A crystal with the wanted transverse speed of sound among crystals of space group Pmm2

The task is to find, among 14 crystals of space group Pmm2, one with a transverse speed of sound of 3.53 km/s within 0.09 km/s. The transverse speed of sound is calculated with PBEsol in the unnamed plane-wave code, candidate by candidate. Known mean atomic masses of the candidates:

```
candidate   mean atomic mass (u)
PtIrWMo                    166.8
Al5InSb6                    81.7
AlCuRh2                     74.1
In2CuAg                    100.3
WMoN2                       77.0
AlGaSbAs                    73.3
Ta2WMoC4                    86.2
W2SiC                      101.9
In6Sb3AsP2                  99.3
SiGe2Sn                     73.0
Ti2WMoSi4                   61.0
TaVN2                       65.0
TiTa2NbN4                   69.8
Mo2SiC                      58.0
```

The choice is guided by earlier results for crystals of space group Pmm2: there, a higher mean atomic mass mostly means a lower transverse speed of sound.

The first calculation, for TaVN2, gives 4.76 km/s. Too high. We move to a higher mean atomic mass and take In2CuAg (100.3 u), which gives 1.31 km/s. A straight line through the last two results meets the target at a mean atomic mass of about 77.6 u, so we calculate WMoN2, the nearest remaining at 77.0 u, and get 3.61 km/s. That matches the target of 3.53 km/s, so this crystal is the one sought. The search ends after three runs.